The aim of this search is to find the pressure at which the band gap of SnC (zinc blende) reaches 1.12 eV, within 0.04 eV. Each setting is checked by a calculation with G0W0@PBE in VASP. A prior relaxation with PBE provided the crystal structures on which these calculations are based. The available settings are 0, 4, 8 and 12 GPa, and runs at any other setting are not possible.

The search begins at 0 GPa, where the calculation gives 1.03 eV.

With the starting setting at the edge of what is available and its result below the target, the search can only proceed in one direction. It moves to 8 GPa, where the calculation returns 1.43 eV.

With the target enclosed by the runs at 0 GPa and 8 GPa, a setting in between, 4 GPa, is chosen next. It gives 1.24 eV.

The settings 0 GPa and 4 GPa are neighbours among those available, and the target of 1.12 eV lies between their results, yet neither result falls within the tolerance. The closest is 0 GPa, with 1.03 eV. A straight line between the two results reaches the target at about 1.7 GPa.